This section searches 13 crystals of three elements for one with a band gap of 1.8 eV. A deviation of 0.3 eV is allowed. Each candidate is calculated separately with GLLB-SC in GPAW 26.7.0. Before these calculations, all structures were relaxed with r2SCAN. For all candidates, the mean atomic mass is already available. The following table lists it.

| candidate | structure | mean atomic mass (u) |
|---|---|---|
| SiGe3C4 | P-43m | 36.8 |
| Si2GeC3 | P6_3mc | 27.5 |
| NaPO3 | R-3c | 20.4 |
| MgCd2Se3 | P3m1 | 81.0 |
| YCuO2 | P6_3/mmc | 46.1 |
| In2AsP | Pmn2_1 | 83.9 |
| Zn3WN4 | Pmn2_1 | 54.5 |
| HfTiO4 | P4/nbm | 48.4 |
| HfTi3O8 | P2 | 37.5 |
| CaSiF6 | Fm-3m | 22.8 |
| ZrHf3O8 | Amm2 | 62.9 |
| Cs4As3Cl3 | Cm | 86.3 |
| InTlS2 | I4/mcm | 95.8 |

The choice of candidate follows earlier results. For crystals of three elements, the band gap mostly falls as the mean atomic mass rises.

I started with In2AsP. The calculation gives 0.6 eV.

This result is too low. So the next candidate should have a lower mean atomic mass. I chose MgCd2Se3, with a mean atomic mass of 81.0 u. It gives 2.0 eV.

The target of 1.8 eV is met within the tolerance. The search over crystals took two runs.